Let us ask at what pressure the band gap of Ca3HfTiO7 (I4mm) equals 1.808 eV, allowing a tolerance of 0.009 eV. The answer comes from calculations with PBEsol, made in VASP. For this question the available settings are 0, 4, 8, 12 and 16 GPa, and the answer must be drawn from among them.

The search starts at 0 GPa, where the calculation gives 1.682 eV. A value that is too low at the very edge of the range leaves only one side to search. Of the settings on that side, 4 GPa comes next. It gives 1.736 eV. A linear estimate from the last two runs places the target near 9.3 GPa. We take the nearest available setting, 8 GPa, and obtain 1.785 eV. We moved the right way, though not far enough, and so continue to 12 GPa, which yields 1.828 eV. Between the results for 8 GPa and 12 GPa, which are neighbours among the available settings, lies the target of 1.808 eV. Neither result falls within the tolerance, so no setting satisfies the search. The nearer is 12 GPa, giving 1.828 eV, and a straight line between the two results would reach the target at about 10.1 GPa.